Which of these 17 crystals of space group Cm has an effective electron mass of 0.47 mₑ, within 0.07 mₑ? The effective electron mass is calculated with PBEsol in the unnamed plane-wave code, one candidate at a time. Here is the band gap for each candidate, taken from earlier calculations.

```
candidate       band gap (eV)
Cd6SeS5                 0.895
Mg2ZnHgTe3S             0.985
Zn3Al3Sb2AsSe3          0.474
Sc2GeSnO7               3.520
LuAl2GaO6               3.140
AlGa2In3As2P4           0.677
Ga6As5P                 0.616
W3Ge2SnO15              1.949
Sc2AlInN4               1.263
Mg5ZnO6                 2.620
WSnO5                   2.079
InBN2                   0.872
Al5In2Sb6As             0.576
Zr3HfSi4C8              0.522
ScAl2In3N6              1.124
Sc2Al3BN6               1.766
CuCNO                   2.217
```

Earlier results for crystals of space group Cm show that those with a larger band gap mostly have a larger effective electron mass. This helps decide which candidate to try next.

1. First up is CuCNO. Its effective electron mass comes out at 1.43 mₑ.
2. Since that is too high, we pick Cd6SeS5, whose band gap is smaller at 0.895 eV. Its result is 0.10 mₑ.
3. Drawing a straight line through the last two points, the target should sit near a band gap of 1.263 eV. Sc2AlInN4 is nearest among those left, with 1.263 eV, and comes out at 0.52 mₑ.

This crystal is the one we were after, and the search ends.